Sheets that contain gallium: search by minimum direct gap

Target: a minimum direct gap of 1.283 eV ± 0.060 eV, among 11 sheets that contain gallium. Each minimum direct gap is calculated individually with PBE+D3(BJ) in VASP. The table lists the mean nearest-neighbour distance of each candidate, taken from earlier calculations.

\begin{tabular}{lrr}
\hline
candidate & form & mean nearest-neighbour distance (Å) \\
\hline
Ga2SeS & parallel, Se over Ga & 2.410 \\
ScGaO3 & single layer & 1.905 \\
Ga6Te3Se2S & single layer & 2.497 \\
GaSb2AsP2 & single layer & 2.476 \\
Ga4TeSe3 & 2 layers & 2.484 \\
GaInSe3 & single layer & 2.505 \\
GaInTe2 & parallel, Te over Te & 2.696 \\
GaTe & turned 180°, Te over Te & 2.561 \\
AlGaO3 & single layer & 1.832 \\
GaAgBr4 & 2 layers & 2.589 \\
LiGaCl4 & 2 layers & 2.382 \\
\hline
\end{tabular}

For sheets that contain gallium, earlier results link a larger mean nearest-neighbour distance to a smaller minimum direct gap in most cases. This trend guides which candidate is tried next. The first candidate is AlGaO3, with a minimum direct gap of 2.248 eV. That is too high, so a crystal with a larger mean nearest-neighbour distance comes next: LiGaCl4, with a mean nearest-neighbour distance of 2.382 Å. It gives 3.280 eV. LiGaCl4 goes against the rule of thumb: its result is further from the target, so other factors besides the mean nearest-neighbour distance matter. Since the value is too high, we choose GaInTe2, whose mean nearest-neighbour distance is larger at 2.696 Å. The result is 1.127 eV. A linear estimate from the last two results points to a mean nearest-neighbour distance near 2.673 Å. The closest remaining candidate is GaAgBr4, at 2.589 Å, with a result of 1.255 eV. It is the crystal that was looked for, found after four runs.